Target: a strain normal to the plane of -0.746 % for Mn2AlSb (P2_1), within 0.100 %, set by biaxial strain in the (100) plane. Runs use PET-OMat-S in UPET. The accessible settings are limited to -1.6, -0.8, +0.8 and +1.6 %.

Starting at +1.6 % gives -1.465 %. The current value is too low. It is known that a crystal that is stretched in a plane usually gets thinner across it, so the search moves to +0.8 % and obtains -0.723 %. The target -0.746 % is met within the tolerance, which ends the search after two runs. Interpolated between runs, -0.746 % corresponds to about +0.825 %.